## Adjustment of pressure to reach a set lattice parameter c for ZrTi3Si2Ge2 (Pm)

For ZrTi3Si2Ge2 (Pm), the pressure giving a lattice parameter c of 7.137 Å, to within 0.010 Å, was sought through a series of calculations with PBE in CP2K. At no setting other than 0, 4, 8, 12 and 16 GPa was a run possible.

Starting at 0 GPa, the calculation returned 7.300 Å.

It was known that pressure usually shortens the lattice parameters. As the value was too high, 8 GPa was chosen next, and it gave 7.137 Å.

This lay within the tolerance, and no further settings were tried.